Which biaxial strain in the (10-10) plane gives MnS (NiAs type) the strain normal to the plane we want?

For MnS (NiAs type), which biaxial strain in the (10-10) plane gives a strain normal to the plane of 0.094 %, within 0.020 %? I find out by running PBEsol calculations in Quantum ESPRESSO 7.5. I can only run the calculations at -1, -0.5, +0.5 and +1 %, so the answer must be picked from these settings.

My first run, at -1 %, gives -0.151 %. Too low on the first run, at a setting that cannot be pushed further: so the remaining candidates all lie on one side. The next run uses +0.5 % and gives 0.096 %. This is within the tolerance of the target, so I stop here after two runs.